The question is at which pressure the mean nearest-neighbour distance of NbO2 (I4_1/amd) reaches 1.990 Å, within 0.001 Å. I answered it with PET-OMAD-S calculations in UPET. The set of possible settings is fixed: 0, 3, 6 and 9 GPa.

The first run, at 0 GPa, gives 2.009 Å. So far the value is too high. The next setting follows from the fact that pressure usually brings the atoms closer together, which points to 3 GPa. Its result is 2.001 Å. A linear estimate from the last two points puts the target near 7.1 GPa. The closest setting that can be run is 6 GPa, and it gives 1.994 Å. Drawing a straight line through the last two results gives roughly 7.7 GPa. The next run is at 9 GPa, the nearest available setting, and gives 1.988 Å. Neither 6 GPa nor 9 GPa gets within the tolerance of the target value 1.990 Å, although the target lies between their results and no setting lies between them. 9 GPa is nearer, at 1.988 Å. Linear interpolation between the two gives about 8.0 GPa.

All runs mentioned so far are collected below in the order they were run.

```json
[
  {"pressure (GPa)": 0, "mean nearest-neighbour distance (Å)": 2.009},
  {"pressure (GPa)": 3, "mean nearest-neighbour distance (Å)": 2.001},
  {"pressure (GPa)": 6, "mean nearest-neighbour distance (Å)": 1.994},
  {"pressure (GPa)": 9, "mean nearest-neighbour distance (Å)": 1.988}
]
```